### Tuning the band gap of NbVO5 (Pmn2_1) through the strain along [010] under uniaxial stress

Using VASP with PBE, we search for the strain along [010] under uniaxial stress at which the band gap of NbVO5 (Pmn2_1) comes to 1.710 eV within 0.007 eV. The calculations are limited to a fixed set of settings, namely -3, -2, -1 and 0 %.

At 0 %, the starting point, the result is 1.754 eV.

With the first run already at an end of the range and its value too high, there was just one direction left to go. Moving that way to -1 % gave 1.707 eV.

This is close enough to the target of 1.710 eV, within the tolerance, and the search ends after two runs.

Interpolated between the runs, the exact target of 1.710 eV falls at approximately -0.94 %.